Here there are 11 crystals of four elements, and the goal is the one whose effective electron mass comes to 0.68 mₑ, within 0.02 mₑ. Each candidate is calculated separately with TPSS, using VASP. Here is the band gap for each candidate, taken from earlier calculations:

| candidate | structure | band gap (eV) |
|---|---|---|
| ScTaGe2O6 | Fm-3m | 1.6 |
| Sc2AlInN4 | R3m | 1.0 |
| MgZnCd8Se10 | Pm | 0.9 |
| SrZnPF | P4/nmm | 1.0 |
| BaCaHf2O6 | Amm2 | 3.8 |
| Al2In4As3P3 | Cm | 0.7 |
| ScTaGe2O6 | Amm2 | 3.0 |
| Sc2GaInO6 | R3 | 3.3 |
| ScTaSn2O6 | Amm2 | 2.3 |
| Rb2AgSbCl6 | Fm-3m | 1.4 |
| ScTaPb2O6 | Amm2 | 2.8 |

What guides the choice is a trend in earlier results for crystals of four elements: where the band gap is larger, the effective electron mass is mostly larger too.

We start with Al2In4As3P3, and its effective electron mass comes out as 0.06 mₑ.

Since that is too low, BaCaHf2O6, with a larger band gap of 3.8 eV, is next. Result: 0.68 mₑ.

With that result, close to 0.68 mₑ, this crystal is the one the search was looking for.